This section looks for the shear strain between [100] and [010] at which ZrHf2MoC4 (C2/m) has a mean nearest-neighbour distance of 2.2435 Å. A deviation of 0.0020 Å is allowed. The calculations use PBE in GPAW 26.7.0. The calculations can only be done at 0, +1.5, +3 and +4.5 %.

The first run, at 0 %, gives 2.2637 Å.

A value above the target at the end of the range leaves only one direction open. The run with +3 % comes next and gives 2.2445 Å.

This value is close enough to 2.2435 Å. No further runs are needed.